We searched for the biaxial strain in the (001) plane at which Na2CaOF2 (P4/mmm) had an in-plane stress of -0.970 GPa, allowing a deviation of 0.090 GPa. All runs used PBE in Quantum ESPRESSO 7.5. We restricted ourselves to -1, -0.5, +0.5 and +1 %, because no calculations could be carried out at any other setting.

Our first run was at +1 %. It gave 0.847 GPa. At this point the value was too high. We knew that more stretching needs more tensile stress, so we chose +0.5 % as the next setting, on the side that this pointed to. It gave 0.441 GPa.

The last two runs defined a straight line, which met the target at about -1.24 %. We chose -1 % as the nearest setting, and it gave -0.982 GPa. The value lay within the tolerance, and the search was complete after three runs.